My aim in this section is to find the pressure at which ZrNi (Cmcm) attains a mean nearest-neighbour distance of 2.61 Å, to within 0.01 Å. The calculations were done with PW91, using SIESTA. The available data are limited to the settings 0, 5, 10 and 15 GPa.

At 0 GPa, the starting point, the result is 2.65 Å. The search has so far produced a value that is too high. As pressure usually brings the atoms closer together, the setting to try next is 5 GPa. Its result is 2.63 Å. A linear estimate from the last two results places the target near 10.0 GPa. I therefore ran at 10 GPa, the closest setting available, which gives 2.61 Å. This meets the target of 2.61 Å within the tolerance, which concludes the search.